Which strain along [1-100] under uniaxial stress gives Li2TaNbO6 (R-3) a volume per atom of 10.852 Å³, within 0.010 Å³, is the question here, and calculations with PW91 in SIESTA settle it. Only the settings -2, -1, 0, +1 and +2 % enter the calculations, so the answer must come from among them.

The first run, at 0 %, gives 10.918 Å³.

The value so far is too high. Since stretching a crystal usually gives it more volume, the search moves to -1 %, which gives 10.849 Å³.

The value now falls within the tolerance, which ends the search after two runs.